## Target volume per atom within crystals of space group P2/c

The task is to find, among 9 crystals of space group P2/c, one whose volume per atom is 27.0 Å³ within 0.7 Å³. Calculations use PBEsol in VASP, one crystal at a time. The mean atomic mass of each candidate is already known:

| candidate | mean atomic mass (u) |
|---|---|
| YScAlN3 | 33.81 |
| FeNiB2 | 34.04 |
| BiSb | 165.37 |
| TaGaO4 | 52.44 |
| NiWO4 | 51.09 |
| NbGeO4 | 38.26 |
| DyTaO4 | 67.91 |
| TiTaSi4 | 56.86 |
| AgAuTe4 | 135.87 |

The choice is guided by earlier results for crystals of space group P2/c: where the mean atomic mass is higher, the volume per atom is mostly larger as well. First: BiSb, with a volume per atom of 32.4 Å³. Too high, so next is AgAuTe4, with its lower mean atomic mass (135.87 u). It comes out at 26.9 Å³. The match to 27.0 Å³ identifies this crystal as the one sought. Two runs were made in all.